### The volume per atom of crystals of three elements and the choice of one crystal to match a target

The target was a volume per atom of 20.34 Å³, with a tolerance of 0.40 Å³, and the candidates were 13 crystals of three elements. Each run used MACE-MPA-0 in MACE and covered a single candidate. For every candidate, the mean atomic mass had been known beforehand. The table below gave it.

| candidate | structure | mean atomic mass (u) |
|---|---|---|
| Li4NbO4 | I4/m | 20.5 |
| TaFeSb | half-Heusler | 119.5 |
| In5As2P3 | I-4m2 | 81.7 |
| VW2Ge6 | C2/m | 94.9 |
| WTeO6 | P4/mmm | 50.9 |
| YAlN2 | R-3m | 36.0 |
| TaNbC2 | Imm2 | 74.5 |
| SrLiO2 | P4/mmm | 31.6 |
| IrSbSe | P2_13 | 131.0 |
| LiSbO2 | R-3m | 40.2 |
| Hf3TiO8 | Cmmm | 59.3 |
| MgGe2B2 | Pnnm | 38.2 |
| Li4SO | P4/mmm | 12.6 |

Earlier data on crystals of three elements showed a higher mean atomic mass mostly paired with a larger volume per atom. The next candidate was chosen with this in mind.

Starting with TaNbC2, we found a volume per atom of 11.73 Å³. Since the value was below the target, the search moved to a higher mean atomic mass with IrSbSe, at 131.0 u, which gave 20.39 Å³. The search was finished after two runs: the value for IrSbSe came to 20.39 Å³.